## Screening crystals of space group I4/mmm that contain oxygen for a target mean nearest-neighbour distance

The task is to find, among 13 crystals of space group I4/mmm that contain oxygen, a crystal with a mean nearest-neighbour distance of 2.4987 Å, within 0.0200 Å. Candidates are calculated one at a time with SevenNet-0 in SevenNet 0.13.0.

Each candidate is listed below with its mean atomic mass, which is already known.

| candidate | mean atomic mass (u) |
|---|---|
| Sr4Sb2O | 87.14 |
| Ba3Zr2O7 | 58.87 |
| Bi2SO2 | 96.40 |
| CaO2 | 24.03 |
| Sr2MoO4 | 47.88 |
| Mg4CuO5 | 24.08 |
| Sc2SeO2 | 40.18 |
| SrLi2Nb2O7 | 33.28 |
| Sr2IrO4 | 61.64 |
| SrLi2Ta2O7 | 47.95 |
| KLaZrSnO6 | 48.39 |
| Zr2TiO6 | 36.26 |
| Li3TaO4 | 33.22 |

Earlier results for crystals of space group I4/mmm that contain oxygen show that a higher mean atomic mass mostly comes with a larger mean nearest-neighbour distance. This trend guides the choice of candidates.

The calculation for SrLi2Nb2O7, chosen first, gives a mean nearest-neighbour distance of 2.0633 Å.

Too low. Moving to a higher mean atomic mass, the next candidate is Sr2IrO4 (61.64 u), with a result of 2.1390 Å.

This is below the target, so the next candidate has a higher mean atomic mass: Bi2SO2, with a mean atomic mass of 96.40 u. It gives 2.5089 Å.

The result agrees with the target of 2.4987 Å within the tolerance. The search ends with this crystal.